The task is to find the strain along [001] under uniaxial stress at which TiN (rock salt) has a volume per atom of 9.249 Å³, within 0.010 Å³. The runs use PBEsol in the unnamed plane-wave code. Only the following settings are available: -2, -1, 0, +1 and +2 %.

To begin, 0 % is tried, giving 9.287 Å³. Known from physics: stretching a crystal usually gives it more volume. With the current value too high, the search moves to -2 % and obtains 9.161 Å³. From the last two runs, a linear estimate gives about -0.6 %. Of the settings available, -1 % is nearest: 9.223 Å³. The target of 9.249 Å³ lies between the results for -1 % and 0 %, which are neighbouring settings, but neither result is within the tolerance. The closest is -1 %, with 9.223 Å³. A straight line between the two results reaches the target at about -0.6 %.